The question here is which share of O replaced by Se gives LuVO4 (I4_1/a) a distance to the site's neighbours of 2.27 Å, within 0.01 Å, and we settled it with PBEsol calculations in the unnamed plane-wave code. Calculations are available only at 0, 3.12, 6.25 and 12.5 %, so the answer is limited to these settings.

The search began at 6.25 %, where the value is 2.25 Å. This is too low, and since one run does not show which way to go, we made a second run at 3.12 %, which gives 2.22 Å.

Moving the wrong way, the result called for a run on the other side, at 12.5 %, which yields 2.27 Å. That settles it: 12.5 % gives 2.27 Å, which meets the target.